Finding a chosen gap between filled and empty levels among rubidium-doped crystals

Here the question is which of 8 rubidium-doped crystals gives a gap between filled and empty levels of 4.97 eV. A deviation of 0.20 eV is allowed. The gap between filled and empty levels is calculated candidate by candidate, using PBEsol in GPAW. The table below shows the change in volume per atom for each candidate. These values come from earlier calculations.

| candidate | crystal structure | defect | change in volume (%) |
|---|---|---|---|
| BaCu2S2 | I4/mmm | Rb-doped, cell of 25 atoms | 0.545 |
| K2NaCl3 | P-3m1 | Rb-doped, cell of 24 atoms | 1.443 |
| CsH | rock salt | Rb-doped, cell of 54 atoms | -0.559 |
| K4HgP2 | R-3m | Rb-doped, cell of 28 atoms | 0.833 |
| KHF2 | I4/mcm | Rb-doped, cell of 32 atoms | 1.977 |
| CsSi | I4_1/acd | Rb-doped, cell of 32 atoms | -0.528 |
| K2PtH4 | I4/mmm | Rb-doped, cell of 28 atoms | 1.879 |
| KMgH3 | cubic perovskite | Rb-doped, cell of 40 atoms | 0.971 |

Earlier results cover rubidium-doped crystals. In them, the gap between filled and empty levels is mostly larger where the change in volume per atom is larger. This helps decide which candidate to try.

1. First comes Rb-doped KHF2. Its result is 7.05 eV.
2. This lies above the target. A smaller change in volume per atom should help. Rb-doped KMgH3 is taken next, with a change in volume per atom of 0.971 %. The result is 2.35 eV.
3. A linear estimate from the last two results gives a change in volume per atom of about 1.532 %. Rb-doped K2NaCl3 is nearest among those left. Its change in volume per atom is 1.443 %, and it gives 4.99 eV.

The value lies within the tolerance. The crystal we wanted has been found.